Goal: find the biaxial strain in the (110) plane at which the mean nearest-neighbour distance of SiGe (zinc blende) equals 2.4234 Å to within 0.0010 Å. Method: SevenNet-0 calculations in SevenNet 0.13.0. For this question, the set of allowed settings is fixed: -1, 0, +1 and +2 %.

The first setting tried is -1 %, which gives 2.4094 Å.

At this point the result is too low. It is known that stretching a crystal usually moves its atoms apart. Applying this, the next setting is 0 %, and the run gives 2.4234 Å.

This lies within the tolerance around the target, and the search is complete after two runs.